**Ga2BiAs (P-4m2): pressure required for a given density**

Task: find the pressure that brings the density of Ga2BiAs (P-4m2) to 7.85 g/cm³ (tolerance 0.01 g/cm³). Method: optB86b-vdW, program: VASP 6.6.1. Only the following settings are available for calculation: 0, 0.5, 1, 1.5 and 2 GPa.

First run: 0 GPa, result 7.72 g/cm³.

The value so far is too low. Since pressure raises the density, the next run uses 1 GPa. It gives 7.85 g/cm³.

With 7.85 g/cm³ at 1 GPa, the condition is fulfilled after two runs.